Search over biaxial strain in the (0001) plane for a target volume per atom of Cu3BiS3 (R-3)

The target is a volume per atom of 17.743 Å³ for Cu3BiS3 (R-3), with a tolerance of 0.030 Å³. The setting varied is biaxial strain in the (0001) plane, and each point is calculated with PBEsol in GPAW 26.7.0. Calculations are available only at -1.6, -0.8, 0, +0.8 and +1.6 %.

We start at 0 % and obtain 18.051 Å³. The current value is too high. It is known that stretching a crystal usually gives it more volume. Accordingly, -0.8 % comes next and yields 17.891 Å³. A linear estimate from the last two points gives about -1.54 %. The closest setting available, -1.6 %, gives 17.728 Å³. That matches the target of 17.743 Å³ within the tolerance, and the search stops here.